The task is to find the biaxial strain in the (001) plane at which ZrAlB4 (Pmmm) has a density of 4.902 g/cm³, to within 0.010 g/cm³. I use PBEsol in GPAW for the runs. Runs are possible at -1, 0, +1 and +2 %, and at no settings outside this list.

I start at 0 %, which gives 4.819 g/cm³.

The value so far is too low. Since stretching a crystal usually lowers its density, I moved to -1 %, which gave 4.898 g/cm³. The search is complete after two runs, as the result falls within the tolerance.